# A search over the biaxial strain in the (001) plane for a given mean nearest-neighbour distance of ZrHfSi2Ge4O16 (C2/m)

Using PBEsol in VASP 6.6.1, we searched for the biaxial strain in the (001) plane at which the mean nearest-neighbour distance of ZrHfSi2Ge4O16 (C2/m) equalled 1.868 Å within 0.001 Å. Calculations were limited to the settings -2.25, -1.5, -0.75 and 0 %.

We began at 0 % and obtained 1.871 Å. The result so far was too high. Since stretching a crystal usually moves its atoms apart, the next run used -1.5 %, which gave 1.865 Å. The linear estimate from the last two runs was about -0.75 %. The closest setting available was -0.75 %, and it gave 1.868 Å. The value was within the tolerance of the target, which ended the search.